This entry records a search among 11 crystals that contain phosphorus for a density of 4.089 g/cm³, within 0.100 g/cm³. I run r2SCAN+rVV10 in VASP for one candidate at a time.

For each candidate the table gives the known mean atomic mass.

```
candidate    structure  mean atomic mass (u)
Be2Sb3P          P-6m2                  69.0
BP           NiAs type                  20.9
GaP        zinc blende                  50.3
InP          rock salt                  72.9
Zn2AsP3          P-6m2                  49.8
BePb2P2           R-3m                  97.1
Ga2SbP3          P-6m2                  59.0
BP         zinc blende                  20.9
NbP               Cmcm                  61.9
PH4Br            F-43m                  19.2
Al2SbP3          P-3m1                  44.8
```

Earlier results for crystals that contain phosphorus show that those with a higher mean atomic mass mostly have a higher density. I use this to guide the choice.

For BePb2P2, the first candidate, I get 6.927 g/cm³.

The result is too high. Next is Al2SbP3, whose mean atomic mass is lower at 44.8 u, and it gives 4.150 g/cm³.

That matches the target of 4.089 g/cm³, so the search ends here after two runs.